This entry searches 11 crystals of space group P-3m1 that contain platinum for one with a bulk modulus of 204 GPa, allowing 8 GPa. I calculate candidates in turn with SevenNet-l3i5, using SevenNet 0.13.0. For each candidate, the table below lists the formation energy from earlier calculations.

```
candidate,formation energy (eV/atom)
Cs4NbPtF12,-2.674
Cs4PtRuF12,-2.307
MnNi9Pt2,-0.060
Cs4PtIrF12,-2.234
Al3CuPt,-0.642
Al2Pt9Ge,-0.562
MnPd9Pt2,-0.089
PdPtTe2,-0.316
FePt5,0.001
Cs4PtRhF12,-2.243
Rb2ZnPtCl6,-1.266
```

The choice is guided by earlier results for crystals of space group P-3m1 that contain platinum. In these, crystals with a higher formation energy mostly also have a higher bulk modulus.

Starting with Rb2ZnPtCl6, the bulk modulus is 17 GPa. Since the value is too low, a higher formation energy is needed. FePt5 has 0.001 eV/atom and gives 205 GPa. So this is the crystal that fits the target of 204 GPa. The search ends after two runs.